# Selecting from lead-doped crystals by change in volume per atom

Which of 12 lead-doped crystals has a change in volume per atom of 4.570 %, within 0.200 %? To find out, we calculate the change in volume per atom of one candidate after another with PBE in VASP.

The following table lists the distance to the site's neighbours of each candidate, taken from earlier calculations.

```
candidate,crystal structure,defect,mean distance to neighbours (Å)
Zr2TiN3,P2/m,"Pb-doped, cell of 24 atoms",2.500
AuSb2,Pa-3,"Pb-doped, cell of 24 atoms",2.934
Ta3Ga2,P4/mbm,"Pb-doped, cell of 30 atoms",2.809
Sc2AlN3,Immm,"Pb-doped, cell of 30 atoms",2.382
TiFeO3,R3c,"Pb-doped, cell of 40 atoms",2.418
AlCuSi2N4,I-4,"Pb-doped, cell of 32 atoms",2.254
AlGa,Aem2,"Pb-doped, cell of 32 atoms",3.232
Al2GaIn2Sb5,R3m,"Pb-doped, cell of 30 atoms",3.000
ZrHfTi2N4,P2/m,"Pb-doped, cell of 32 atoms",2.441
AlGaInSb3,P3m1,"Pb-doped, +1% biaxial strain in the (0001) plane, cell of 24 atoms",2.956
ZnGa2Te4,I-4,"Pb-doped, cell of 35 atoms",3.009
Y2Sc3In2N7,Imm2,"Pb-doped, cell of 28 atoms",2.495
```

Since earlier results for lead-doped crystals show that a larger distance to the site's neighbours mostly goes with a smaller change in volume per atom, the distance to the site's neighbours serves as a guide in this search.

1. Starting with Pb-doped ZrHfTi2N4, we obtain a change in volume per atom of 3.112 %.
2. The result lies below the target. We therefore move to a smaller distance to the site's neighbours and calculate Pb-doped AlCuSi2N4 (2.254 Å), which yields 4.704 %.

The search is complete after two runs, with this crystal as the result.